## Debye temperature of BN (wurtzite) and the strain along [0001] under uniaxial stress required for a given value

The task is to find the strain along [0001] under uniaxial stress at which BN (wurtzite) has a Debye temperature of 1890 K, to within 3 K. The answer is sought through PBEsol calculations in Quantum ESPRESSO 7.5. Calculations are available at the following settings only: 0, +1.2, +2.4 and +3.6 %.

The search begins at +3.6 %, which gives 1850 K.

The search began at the end of the range. That first value was too low. So the remaining settings all lie on one side. Next comes +1.2 %, which gives 1888 K.

This falls within the tolerance of the target, so the search ends.